### The thickness of a film with (001) faces at which MgO (rock salt) reaches a target electron affinity

We ask at which thickness of a film with (001) faces the electron affinity of MgO (rock salt) reaches 1.207 eV, within 0.008 eV. We answer this with r2SCAN calculations in VASP. Calculations are available only at 6.3, 8.4, 10.5 and 12.6 Å.

The initial setting is 6.3 Å. It yields 1.294 eV. The first run used a setting at one end of the range and gave a value that is too high. Only settings on one side remain. The next run therefore uses 8.4 Å, which gives 1.202 eV. The result 1.202 eV at 8.4 Å lies within the tolerance. The search ends after two runs.